Biaxial strain in the (100) plane as a means of fixing the strain normal to the plane of FeB (Pnma)

Aim: to find the biaxial strain in the (100) plane at which the strain normal to the plane of FeB (Pnma) reaches 1.2 %, within 0.2 %. Method: MACE-MPA-0 calculations in MACE 0.3.16. Calculations can be carried out at the following settings only: -2.4, -1.2, +1.2 and +2.4 %.

Starting at -2.4 %, the calculation yields 2.4 %.

At this stage the result is too high, and a crystal that is stretched in a plane usually gets thinner across it. Setting -1.2 % is therefore run next. It gives 1.2 %.

With this result inside the tolerance, the search is concluded.